Take HfSiO4 (I4_1/amd). We change its strain along [100] under uniaxial stress until the density is 6.64 g/cm³, within 0.01 g/cm³. The calculations are PBE, done in the unnamed plane-wave code. There are runs at 0, +1.2, +2.4 and +3.6 %. Those are the only settings we can use.

The first run is at 0 %. It gives 6.77 g/cm³.

The value came out too high. What we know is that stretching a crystal usually lowers its density. So +1.2 % is the sensible next step. It gives 6.71 g/cm³.

Draw a straight line through the last two runs. It hits the target at about +2.6 %. The nearest setting we can use is +2.4 %, and it gives 6.66 g/cm³.

The trend is right. We just need more of it, so we run at +3.6 %. That gives 6.60 g/cm³.

The target 6.64 g/cm³ is between two neighbouring settings, +2.4 % and +3.6 %. Each result is outside the tolerance. The closer of the two is +2.4 %, which gives 6.66 g/cm³. If we connect the two results with a straight line, it reaches the target at about +2.8 %.